This part asks at which biaxial strain in the (0001) plane the minimum direct gap of BaAlSiH (P3m1) comes to 1.122 eV, with a tolerance of 0.005 eV. To answer this, calculations were run with PBE in VASP 6.6.1. No settings other than -1, -0.5, 0, +0.5 and +1 % can be used in the calculations.

The value at 0 %, the first setting tried, is 1.178 eV.

So far the value is too high, and one run cannot tell which way to go. The second run, at +1 %, gives 1.122 eV. This meets the target of 1.122 eV within the tolerance, and the search ends.